At which share of Na replaced by Li does the volume per atom of Na2CO3 (P6_3/mmc) reach 12.217 Å³, to within 0.070 Å³? Calculations with HSE06 in the unnamed code answer this. No setting other than 0, 25, 50, 75 and 100 % can be run.

At 50 %, the first calculation gives 11.987 Å³. That is too low, and one run does not show which way to go. A second run at 75 % gives 10.808 Å³. This went the wrong way, so 25 % is tried instead. It gives 12.169 Å³. That meets the target of 12.217 Å³ within the tolerance, so no further runs are needed.